The task was to find the biaxial strain in the (0001) plane that brought the minimum direct gap of Cr2O3 (R-3c) to 1.37 eV, within 0.02 eV. Each run was a PBEsol calculation done in GPAW. We restricted ourselves to -3, -2, -1 and 0 %, because no calculations could be carried out at any other setting.

Our first run was at 0 %. It gave 1.46 eV. We had started at one end of the range, and the result there was already too high. Because no setting lay further out on that side, the search could only continue in the other direction. The next run used −2 % and returned 1.26 eV. We drew a straight line through the last two results. It crossed the target at about −0.9 %, so we ran the nearest available setting, −1 %, and got 1.36 eV. That result fell within the tolerance of the target, and we ended the search after three runs.